The lattice parameter a of InAgS2 (R-3m) should reach 3.654 Å, within 0.010 Å. The pressure needed for this is found from PET-MAD-S 1.6 calculations in UPET. Calculations are available only at the following settings: 0, 4, 8 and 16 GPa.

Starting at 0 GPa, the value comes out as 3.791 Å. Because pressure usually shortens the lattice parameters and the value so far is too high, 8 GPa is the setting to try next. It gives 3.693 Å. The last step fell short of the target, so the search continues to 16 GPa, which gives 3.626 Å. Neither 8 GPa nor 16 GPa gives a result within the tolerance, although the target of 3.654 Å lies between their results and no setting exists between them. The closer of the two is 16 GPa, with 3.626 Å. Linear interpolation puts the target near 12.7 GPa.